Selection from point defects in crystals that contain gallium by maximum gap near the Fermi level

Candidates: 14 point defects in crystals that contain gallium. Target: a maximum gap near the Fermi level of 1.34 eV, within 0.10 eV. Method r2SCAN, code VASP 6.6.1, one candidate per run. Candidates and their distance to the site's neighbours, from prior calculations:

```json
[
  {"candidate": "GaN", "crystal structure": "zinc blende", "defect": "12.5% Cr", "mean distance to neighbours (Å)": 1.959},
  {"candidate": "Ga2InAs2P", "crystal structure": "P3m1", "defect": "Cd-doped, cell of 24 atoms", "mean distance to neighbours (Å)": 2.565},
  {"candidate": "SrGa2Te4", "crystal structure": "Cccm", "defect": "25% La", "mean distance to neighbours (Å)": 3.407},
  {"candidate": "Sc3Al2GaN6", "crystal structure": "Cm", "defect": "5.56% O", "mean distance to neighbours (Å)": 2.051},
  {"candidate": "GaIn3P4", "crystal structure": "P-43m", "defect": "12.5% Te", "mean distance to neighbours (Å)": 2.821},
  {"candidate": "GaSb", "crystal structure": "zinc blende", "defect": "V-doped, cell of 32 atoms", "mean distance to neighbours (Å)": 2.674},
  {"candidate": "GaHO2", "crystal structure": "Pmn2_1", "defect": "Sn-doped, cell of 32 atoms", "mean distance to neighbours (Å)": 2.166},
  {"candidate": "GaAlAs2", "crystal structure": "R3m", "defect": "Si-doped, cell of 28 atoms", "mean distance to neighbours (Å)": 2.398},
  {"candidate": "GaBN2", "crystal structure": "P3m1", "defect": "Pb-doped, cell of 48 atoms", "mean distance to neighbours (Å)": 2.156},
  {"candidate": "Al2GaSb3", "crystal structure": "I-4m2", "defect": "Ge-doped, cell of 30 atoms", "mean distance to neighbours (Å)": 2.475},
  {"candidate": "GaInN2", "crystal structure": "P3m1", "defect": "Sn-doped, cell of 36 atoms", "mean distance to neighbours (Å)": 2.069},
  {"candidate": "Al6GaN7", "crystal structure": "R3m", "defect": "4.17% Si", "mean distance to neighbours (Å)": 1.793},
  {"candidate": "Al4GaSb2As3", "crystal structure": "Imm2", "defect": "Si-doped, cell of 30 atoms", "mean distance to neighbours (Å)": 2.499},
  {"candidate": "GaAl3N4", "crystal structure": "Pmc2_1", "defect": "In-doped, cell of 32 atoms", "mean distance to neighbours (Å)": 2.098}
]
```

Earlier results for point defects in crystals that contain gallium show that those with a larger distance to the site's neighbours mostly have a smaller maximum gap near the Fermi level. This guides the choice.

Run 1 is Sn-doped GaHO2. Its maximum gap near the Fermi level is 3.16 eV. Too high. The next choice is V-doped GaSb, whose distance to the site's neighbours is larger at 2.674 Å. It yields 0.53 eV. A straight line through the last two results puts the target at a distance to the site's neighbours of about 2.518 Å. Of the remaining candidates, Si-doped Al4GaSb2As3 comes nearest, with 2.499 Å. It gives 0.87 eV. Too low. The next choice is Si-doped GaAlAs2, whose distance to the site's neighbours is smaller at 2.398 Å. It yields 1.33 eV. This is the crystal that was looked for, after four runs.